At what pressure does the mean nearest-neighbour distance of GaAg2 (P-62m) reach 2.7044 Å within 0.0020 Å? Runs with PBEsol in VASP 6.6.1 settle this. Calculations are available only at 0, 1.5, 3 and 6 GPa, so the answer must be chosen from these settings.

Starting at 3 GPa gives 2.6840 Å. Because pressure usually brings the atoms closer together, a value that is too low calls for a move to 0 GPa. That setting gives 2.7044 Å. This agrees with the target of 2.7044 Å within the tolerance, so the search ends after two runs.